Selection by ionisation energy among films that contain nitrogen

Which of 10 films that contain nitrogen has an ionisation energy of 5.296 eV, within 0.100 eV? To answer this, the ionisation energy is computed for each candidate in turn, with PBE in CP2K. For each candidate, the band gap has been determined in earlier calculations:

| candidate | crystal structure | film | band gap (eV) |
|---|---|---|---|
| ScAlIn2N4(010) | – | 9 Å, Al at the surface | 0.7 |
| Y2ScInN4(11-20) | R-3m | 5.1 Å | 0.3 |
| YScN2(110) | P4/mmm | 7.1 Å | 0.2 |
| AlBN2(11-20) | P3m1 | 5.7 Å | 2.4 |
| AlN(0001) | P6_3/mmc | 14.6 Å | 3.5 |
| In2PN(11-20) | P3m1 | 7.8 Å | 0.7 |
| GaAlN2(100) | Pmn2_1 | 9.5 Å | 2.3 |
| YScInN3(010) | Imm2 | 4.7 Å | 1.4 |
| Al5Ga2N7(11-20) | – | 11 Å, Ga at the surface | 2.6 |
| SrSiN2(010) | P2_1/c | 3.6 Å | 1.5 |

For films that contain nitrogen, a larger band gap has in earlier results usually been accompanied by a higher ionisation energy. The next candidate was selected accordingly.

1. The first candidate is SrSiN2(010), with a calculated ionisation energy of 3.022 eV.
2. The result lies below the target, so AlN(0001), whose band gap is larger at 3.5 eV, is calculated next. It yields 5.325 eV.

As the result lies within the tolerance, the search ended with this crystal.